The task is to find, among 14 crystals that contain gallium, one whose formation energy is -0.703 eV/atom, within 0.030 eV/atom. I calculate candidates one by one with PBE in SIESTA.

Earlier calculations give the volume per atom for each candidate, listed below.

```
candidate       structure  volume per atom (Å³)
Al2GaIn2N5             C2                  12.9
Ga2AsP                R3m                  22.7
Ga6BSb7               R3m                  28.8
GaSi                I-4m2                  17.4
GaSe            NiAs type                  22.3
Al2Ga4PN5            P3m1                  12.8
Al2GaIn3Sb3As3         Cm                  30.1
LaZrGa2Pb2           Amm2                  26.1
LuAlGa2O6              R3                  10.6
Ga5Sb2As2P            R3m                  26.0
Na6ZnGa2             R-3m                  27.0
Ga3Sb2P              Imm2                  27.0
Ga4In4Sb3As3P2         C2                  28.5
GaIn3As4              R3m                  28.6
```

The choice follows a trend from earlier results for crystals that contain gallium: a larger volume per atom mostly comes with a higher formation energy.

For Ga3Sb2P, the first candidate, the formation energy comes out at -0.216 eV/atom.

The value is too high. Next is GaSe, with a smaller volume per atom of 22.3 Å³, and it gives -0.395 eV/atom.

A linear estimate places the target at a volume per atom near 14.2 Å³. Among the remaining crystals, Al2GaIn2N5 with 12.9 Å³ is closest. It gives -0.698 eV/atom.

This meets the target -0.703 eV/atom within the tolerance, and the search ends with this crystal.